Target: volume per atom of SnPb4Te2S3 (I4mm) at 28.45 Å³ ± 0.05 Å³. Variable: strain along [110] under uniaxial stress. Method LDA, program SIESTA. Runs are available only at -2, -1, 0, +1 and +2 %.

The first calculation, at 0 %, gives 28.19 Å³.

+1 % was chosen next because stretching a crystal usually gives it more volume and the value so far is too low. It gives 28.43 Å³.

This is within the tolerance around the target of 28.45 Å³, so the search ends here after two runs.